The target is an elastic constant C12 of 72 GPa for InP (zinc blende), within 1 GPa. The corresponding pressure is located by a sequence of PBEsol calculations in Quantum ESPRESSO 7.5. The set of settings at which runs are possible is limited to 0, 2, 4 and 6 GPa.

The search begins at 0 GPa, where the value is 53 GPa. The search began at an extreme of the available settings. The value obtained there was too low, which leaves only settings on one side. Of these, 4 GPa is taken next and gives 72 GPa. With this result inside the tolerance, the search ends.